# Candidate films that contain arsenic for a prescribed ionisation energy

The question is which of 10 films that contain arsenic has an ionisation energy of 5.158 eV, to within 0.020 eV. Candidates are calculated one after the other with PBEsol in the unnamed plane-wave code.

The starting point is the band gap of each candidate, taken from earlier calculations. The table lists them.

```
candidate,crystal structure,film,band gap (eV)
Rh4SbAs3Te4(001),–,"12 Å, Sb at the surface",0.19
Ga2InSb2As(11-20),P3m1,8.6 Å,0.66
Ga5Sb3As2(100),–,"8 Å, As at the surface",0.70
Ga2BSbAs2(11-20),P3m1,3.9 Å,1.22
In2AsP(11-20),R3m,8.5 Å,1.05
KAg2AsO4(100),I-42m,14.7 Å,0.36
AlInSbAs(11-20),P3m1,10.8 Å,0.91
In2SbAs(110),I-42d,8.9 Å,0.79
CdGeAsP(11-20),R3m,4.1 Å,1.06
AlIn4As3P2(100),I-4m2,4.2 Å,1.59
```

Earlier work on films that contain arsenic links the band gap to the ionisation energy. Where the band gap is larger, the ionisation energy is mostly higher as well. This guides the selection. The calculation begins with Ga5Sb3As2(100) and yields 4.689 eV. Since the result is too low, a candidate with a larger band gap is chosen. AlIn4As3P2(100) has a band gap of 1.59 eV and gives 5.252 eV. The value exceeds the target, so the search moves to a smaller band gap. The next candidate, Ga2BSbAs2(11-20), has 1.22 eV. It yields 5.138 eV. This crystal meets the target of 5.158 eV within the tolerance. Three runs were needed in total.